At which share of O replaced by Se does the lattice parameter a of MgO (rock salt) reach 5.2824 Å, within 0.0600 Å? We answer this with r2SCAN calculations in VASP. We can run calculations only at 0, 25, 75 and 100 %.

The first run, at 25 %, gives 4.6386 Å.
The first result falls short of the target, but one point does not fix the direction. A run at 75 % gives 5.2452 Å.
The target of 5.2824 Å is met within the tolerance, so no further run is needed.